For Sn2TeSe (single layer), the electron affinity is to reach 3.64 eV, within 0.01 eV. The biaxial strain in its plane needed for this is found with PBEsol calculations in GPAW 26.7.0. Runs are available only at -1, 0, +1 and +2 %.

The first setting is 0 %. It gives 3.53 eV. The value is too low. The direction is not yet known. A second run at -1 % gives 3.49 eV. By a linear estimate from the last two runs, the target lies at about +2.8 %. The next run is at +2 %, the closest setting. It gives 3.63 eV. That is within the tolerance, so no further run is needed.

The table below lists all runs in the order in which they were made.

| strain (%) | electron affinity (eV) |
|---|---|
| 0 | 3.53 |
| -1 | 3.49 |
| 2 | 3.63 |